### Searching crystals that contain aluminium for a given bulk modulus

This section searches 10 crystals that contain aluminium for a bulk modulus of 168 GPa, with a tolerance of 5 GPa. We compute the bulk modulus of one candidate after another with PET-OMAD-S in UPET 0.3.1.

Earlier calculations give the mean nearest-neighbour distance of each candidate, as the following table lists.

| candidate | mean nearest-neighbour distance (Å) |
|---|---|
| AlGa2Cu3O6 (C2/m) | 1.87 |
| Al5BiSb4 (I-4m2) | 2.68 |
| InAlN2 (P3m1) | 1.98 |
| Al2O3 (C2/m) | 1.79 |
| Al3Ni2 (P-3m1) | 2.42 |
| Al3RhRu2 (P-3m1) | 2.57 |
| LiAlC (P6_3/mmc) | 2.18 |
| Sc4AlGa2InN8 (P2/m) | 2.13 |
| La2Al4Cu3Ag3 (Amm2) | 2.68 |
| AlGa3Sb4 (R3m) | 2.65 |

The choice of the next candidate follows a trend seen in earlier results for crystals that contain aluminium: a larger mean nearest-neighbour distance mostly comes with a lower bulk modulus.

The first candidate is AlGa3Sb4, and its bulk modulus comes out as 48 GPa. The value lies below the target. We therefore choose InAlN2, with a smaller mean nearest-neighbour distance of 1.98 Å, and obtain 159 GPa. Drawing a straight line through the two latest results, we expect the target at a mean nearest-neighbour distance of roughly 1.93 Å. AlGa2Cu3O6, with 1.87 Å, lies nearest among the rest. It yields 168 GPa. With this crystal the search reaches its goal. It takes three runs in all.